We're looking among 13 films with (100) faces for one with an ionisation energy of 5.05 eV, to within 0.10 eV. We work through them one by one, using PBE in Quantum ESPRESSO. The table below collects the mean nearest-neighbour distance of the candidates, as found in earlier calculations.

| candidate | crystal structure | film | mean nearest-neighbour distance (Å) |
|---|---|---|---|
| LaSbSe2O(100) | P4/nmm | 4.1 Å | 2.4683 |
| YScO3(100) | Pnma | 11.5 Å | 2.0916 |
| BaCaZr2O6(100) | Imm2 | 8.9 Å | 2.1180 |
| HfO2(100) | Pca2_1 | 10.5 Å | 2.0185 |
| HfSnO4(100) | Cmmm | 13.7 Å | 2.0367 |
| ScGaO3(100) | C2/m | 6.3 Å | 1.8995 |
| Ge3SnPb2(100) | I-4m2 | 4.5 Å | 2.7304 |
| Zr3Se2O4(100) | – | 7 Å, Se at the surface | 2.1782 |
| SiO2(100) | P4_12_12 | 5.1 Å | 1.6370 |
| YAlGaN3(100) | P2_1 | 15.3 Å | 1.9528 |
| In2Se3(100) | Imm2 | 4.2 Å | 2.5377 |
| Ga2O3(100) | C2/m | 6.1 Å | 1.8858 |
| AlGa2As2P(100) | Imm2 | 4.0 Å | 2.3611 |

In films with (100) faces, the trend from earlier results is that the ionisation energy is mostly lower where the mean nearest-neighbour distance is larger. We'll let that guide the choice.

1. The first candidate is YAlGaN3(100), which gives 3.78 eV.
2. Since the result is below the target, we pick SiO2(100) with its smaller mean nearest-neighbour distance of 1.6370 Å. That gives 8.50 eV.
3. A straight line through the last two results puts the target at a mean nearest-neighbour distance of about 1.8678 Å. The closest remaining candidate is Ga2O3(100), at 1.8858 Å, and it gives 7.06 eV.
4. Too high. Next is ScGaO3(100), whose mean nearest-neighbour distance is larger at 1.8995 Å, and it gives 6.62 eV.

Think of it as a window on mean nearest-neighbour distance, from 1.8995 Å up to 1.9528 Å. The results so far, together with the rule behind the search, say the crystal for 5.05 eV belongs in there. No candidate we still have untried is inside the window. YAlGaN3(100) is the closest, with 3.78 eV.